## Finding the biaxial strain in the (0001) plane that gives Si3N4 (P31c) the wanted minimum direct gap

Our question is this: which biaxial strain in the (0001) plane brings the minimum direct gap of Si3N4 (P31c) to 4.536 eV, to within 0.020 eV? To find out, we run calculations with PBEsol in VASP 6.6.1. A different method, PBE, was used earlier to relax the crystal structures. We can only run the calculations at the following settings: -1, -0.5, 0, +0.5 and +1 %. Values in between are not available.

The calculation at 0 % comes first and gives 4.577 eV.

That is too high, and one run alone does not tell us which way to go, so we make a second run at +1 %. It gives 4.379 eV.

Between 0 % and +1 % the value passes the target, so we run at +0.5 % next and get 4.478 eV.

No setting hits the target of 4.536 eV. It falls between the results for 0 % and +0.5 %, which sit next to each other, yet both miss by more than the tolerance. The nearest result comes from 0 %: 4.577 eV. Drawing a straight line between the two gives an estimate of about +0.21 %.